The volume per atom of LaGa2Pd (Cmmm) depends on the strain along [001] under uniaxial stress, and the task is to find the setting at which it equals 21.47 Å³ within 0.02 Å³. All calculations use MACE-MPA-0 in MACE. The calculations are possible at the settings -3, -2, -1 and 0 % and at no others.

Starting at -2 %, the calculation returns 21.52 Å³.

So far the value is too high. Since stretching a crystal usually gives it more volume, the next setting should lie on the side that corrects this, and -3 % was chosen. It gave 21.44 Å³. Since the target of 21.47 Å³ falls between the results for -3 % and -2 %, and these are neighbouring settings, no setting in between is available to try. Neither result is within the tolerance, so the search stops here. The better of the two is -3 %, with 21.44 Å³, and interpolating linearly gives about -2.6 % as the point where the target would be met.